At which biaxial strain in the (0001) plane does the density of Al2Ga3SbAs4 (R3m) reach 4.80 g/cm³, within 0.01 g/cm³? I answer this question with calculations using GFN1-xTB in tblite. Calculations are available only at the following settings: -1.6, -0.8, 0, +0.8 and +1.6 %.

At +1.6 %, the starting point, the result is 4.64 g/cm³.
The search has so far produced a value that is too low. As stretching a crystal usually lowers its density, the setting to try next is 0 %. Its result is 4.75 g/cm³.
From the last two runs, a linear estimate puts the target at roughly -0.73 %. At -0.8 %, the nearest available setting, the result is 4.80 g/cm³.
The result falls within the tolerance, and three runs were enough to reach it.